At which biaxial strain in the (001) plane does the volume per atom of Zr2Hf5C7 (I4/mmm) reach 11.97 Å³, within 0.03 Å³? This is answered by calculations with PET-OMAD-S in UPET. Within this protocol, a run can be made at each of -3, -2, -1 and 0 %, and at no setting outside this list.

We begin at 0 %, which yields 12.39 Å³.

The value so far is too high. Since stretching a crystal usually gives it more volume, the next run moves to -2 %, which gives 11.97 Å³. That is within the tolerance, and no further run is needed.